### Bi2SbTe3 (P3m1): the biaxial strain in the (0001) plane that gives a chosen mean nearest-neighbour distance

The mean nearest-neighbour distance of Bi2SbTe3 (P3m1) is to be brought to 3.059 Å, within 0.002 Å, by choosing the biaxial strain in the (0001) plane. The calculations use VASP 6.6.1 with PBE+D3(BJ). Calculations can be done at -2, -1, 0, +1 and +2 % and at no other setting.

A first calculation at +2 % yields 3.093 Å.

It is known that stretching a crystal usually moves its atoms apart. With the current value too high, the search continues at +1 %, which yields 3.084 Å.

A straight line through the two latest results crosses the target near -1.8 %. The closest available setting is -2 %, and it yields 3.058 Å.

This agrees with 3.059 Å to within the tolerance, and the search is complete.